### Candidate search for a specified in-plane Young's modulus among single layers

Among 9 single layers, a crystal with an in-plane Young's modulus of 46.7 N/m, within 3.0 N/m, was sought. Candidates were calculated one after another using SevenNet-l3i5 in SevenNet 0.13.0. Earlier calculations had already given mean nearest-neighbour distance for every candidate. These values are listed below.

<table>
<tr><th>candidate</th><th>mean nearest-neighbour distance (Å)</th></tr>
<tr><td>ZrS2</td><td>2.5812</td></tr>
<tr><td>GaSe</td><td>2.4855</td></tr>
<tr><td>TiCrCl6</td><td>2.3813</td></tr>
<tr><td>VSbC2</td><td>2.0197</td></tr>
<tr><td>TaSe2</td><td>2.6147</td></tr>
<tr><td>NbSbC2</td><td>2.1070</td></tr>
<tr><td>IrO2</td><td>2.0162</td></tr>
<tr><td>ReSeS</td><td>2.4389</td></tr>
<tr><td>TaSbC2</td><td>2.1001</td></tr>
</table>

For single layers, earlier results indicated that in-plane Young's modulus mostly fell as mean nearest-neighbour distance rose, with a larger mean nearest-neighbour distance giving a lower in-plane Young's modulus. Candidates were chosen accordingly.

For the first candidate, IrO2, the calculated in-plane Young's modulus was 108.3 N/m. To bring the value down toward the target, GaSe was taken next for its larger mean nearest-neighbour distance of 2.4855 Å. The result was 47.5 N/m. This crystal was within the tolerance of the target, and the search ended after two runs.